Locating the biaxial strain in the (110) plane that yields a desired minimum direct gap for GaN (zinc blende)

This section locates the biaxial strain in the (110) plane at which the calculated minimum direct gap of GaN (zinc blende) equals 3.10 eV, within 0.02 eV. All runs use HSE06@PBE in GPAW. The structures used here were obtained from an earlier relaxation with PBEsol. The accessible settings are restricted to -2.4, -1.2, 0, +1.2 and +2.4 %.

Starting from 0 %, the calculation gives 3.03 eV. With the result below the target and only one point available, a run at +1.2 % tests the direction. It returns 2.81 eV. The last step went the wrong way, so -1.2 %, on the other side, is next. It gives 3.11 eV. This lies within the tolerance, and the search ends after three runs.